### Searching crystals that contain hafnium for a target formation energy

To find a crystal among 9 crystals that contain hafnium with a formation energy of -0.551 eV/atom to within 0.100 eV/atom, sequential r2SCAN calculations were carried out in VASP. Prior calculations supplied the mean nearest-neighbour distance for the candidates, which is tabulated as follows.

```
candidate           mean nearest-neighbour distance (Å)
ZrHfPb2O6 (P4mm)                                  2.133
ZrHfNb2O8 (Amm2)                                  2.045
HfSi2 (Cmcm)                                      2.553
HfTiNbN3 (P-3m1)                                  2.179
HfTiTe2Se2 (P2/m)                                 2.673
MgHf4ZnO10 (Amm2)                                 2.007
HfCoNiSi2 (Cmme)                                  2.350
NaLiLa2Hf4O12 (P1)                                2.112
Zr3HfC3N (R3m)                                    2.307
```

Candidates were chosen according to earlier findings for crystals that contain hafnium, in which a larger mean nearest-neighbour distance mostly accompanied a higher formation energy.

1. First, -0.736 eV/atom was obtained for HfCoNiSi2.
2. The value lay below the target, and the search moved to a larger mean nearest-neighbour distance. The candidate HfSi2, with a mean nearest-neighbour distance of 2.553 Å, gave -0.558 eV/atom.

This value fell within the tolerance, so the crystal was accepted and the search was concluded.